We determine the biaxial strain in the (0001) plane for which the volume per atom of Mg3Te2Se (P3m1) comes to 31.190 Å³, within 0.040 Å³, by a sequence of calculations with PBEsol in VASP. At settings other than -1, -0.5, 0, +0.5 and +1 %, no runs could be done.

A first run is made at 0 %. It gives 30.841 Å³.

The current result is too low, and stretching a crystal usually gives it more volume. This fixes the side on which the next setting is chosen. At +1 % the calculation gives 31.197 Å³.

The deviation from the target is now within the tolerance, and the search is concluded.

Interpolating between the calculated points, exactly 31.190 Å³ would be reached at about +0.980 %.